# Formation energy of crystals of space group Cmmm: selection of a candidate

This section searches 11 crystals of space group Cmmm for a formation energy of -1.408 eV/atom, with a tolerance of 0.090 eV/atom. The formation energy of each candidate is computed in turn with ABINIT at the PBEsol level. From earlier calculations, the volume per atom of each candidate is known. The values are given in the following table.

| candidate | volume per atom (Å³) |
|---|---|
| Hf4C3O | 12.1 |
| HfTi3N4 | 9.9 |
| NbW3 | 16.1 |
| Ta2O5 | 13.7 |
| GeSnO4 | 10.8 |
| HfSiSn2O8 | 11.1 |
| Bi4TeSeO4 | 19.2 |
| NbMo3 | 15.8 |
| Li5Mg3 | 20.0 |
| Ta3Nb | 17.7 |
| Mg7ZnS8 | 17.2 |

Among crystals of space group Cmmm, a larger volume per atom has mostly gone together with a higher formation energy in earlier results, and the choice was made accordingly.

Starting with HfTi3N4, the calculated formation energy is -1.942 eV/atom. Since the value is too low, the next candidate should have a larger volume per atom. Hf4C3O (12.1 Å³) is chosen and gives -1.488 eV/atom. The search ends here, as this crystal fits the target. In total, two runs were made.